## Matching a wanted band gap across crystals of space group P6_3/mcm that contain oxygen

Goal: a band gap of 3.84 eV, within 0.20 eV, among 8 crystals of space group P6_3/mcm that contain oxygen. Candidates are calculated singly with PBEsol in VASP. Each candidate comes with its mean atomic mass, which is already known:

| candidate | mean atomic mass (u) |
|---|---|
| In2CO3 | 48 |
| Ta3SnO6 | 76 |
| Rb2CO3 | 38 |
| Tl2CO3 | 78 |
| Na2CO3 | 18 |
| Cs2CO3 | 54 |
| Li2CO3 | 12 |
| K2CO3 | 23 |

For crystals of space group P6_3/mcm that contain oxygen, earlier results link mean atomic mass and band gap: where the mean atomic mass is higher, the band gap is mostly smaller. This trend guides the choice.

First comes In2CO3, whose band gap is 0.00 eV. Below the target: the next choice is Li2CO3, with a lower mean atomic mass of 12 u, giving 3.65 eV. Its value matches the target of 3.84 eV within the tolerance, so this is the crystal we were looking for.